There are 10 crystals that contain manganese to choose from. We want one whose maximum atomic spin moment is 2.5 μB, to within 0.1 μB. The maximum atomic spin moment is calculated for each candidate in turn, with CP2K 2026.2 at the LDA level. We did not relax the structures again here. They had already been relaxed with PBE. For each candidate, the density of states near the Fermi level is known from earlier calculations. The table lists these values.

```
candidate           DOS within 0.2 eV of the Fermi level (states/eV per atom)
Mn3Ni3AsP2 (P-6)                                                         0.76
MnGaGe (P4/nmm)                                                          0.47
LaMnTlMoO6 (F-43m)                                                       0.35
Y2MnFeO6 (Fm-3m)                                                         0.24
MnP (Pnma)                                                               0.51
MnCrTe2 (P-3m1)                                                          0.61
Mn2FeGe (Ama2)                                                           0.88
MnCrO3 (R3)                                                              0.40
Mn3Ni3SbP2 (P-6)                                                         0.82
Mn3GaFe3Ge (P4mm)                                                        0.93
```

In earlier results for crystals that contain manganese, candidates whose density of states near the Fermi level is higher mostly have a maximum atomic spin moment that is smaller. We rely on this when choosing.

The first candidate is Y2MnFeO6. Its maximum atomic spin moment comes out as 3.5 μB.

The result is above the target. The next candidate should have a higher density of states near the Fermi level. We take MnP, whose density of states near the Fermi level is 0.51 states/eV per atom, and get 1.6 μB.

From a linear estimate, the target sits at a density of states near the Fermi level of about 0.38 states/eV per atom. MnCrO3 (0.40 states/eV per atom) is the closest candidate left. We get 4.3 μB.

A straight line through the last two points hits the target near a density of states near the Fermi level of 0.47 states/eV per atom. The best remaining match is MnGaGe, at 0.47 states/eV per atom. Its result is 2.5 μB.

This crystal meets the target of 2.5 μB within the tolerance. We stop here, after four runs.